The question is at which share of Al replaced by Ga the Young's modulus of AlN (wurtzite) comes to 267.75 GPa, within 0.50 GPa. It was answered by calculations with MACE-MPA-0 using MACE. Results can be obtained at 0, 33.3, 66.7, 83.3 and 100 %, and at no other settings.

The first run, at 100 %, gave 251.07 GPa. With the first run placed at the end of the range and its value found to be too low, the settings on one side were excluded. The calculation at 66.7 % followed and gave 255.59 GPa.

The change was in the correct direction but insufficient. A run at 0 %, further along, gave 267.76 GPa. This lies within the tolerance, and the search was ended after three runs. Interpolation between the runs places exactly 267.75 GPa at about 0.1 %.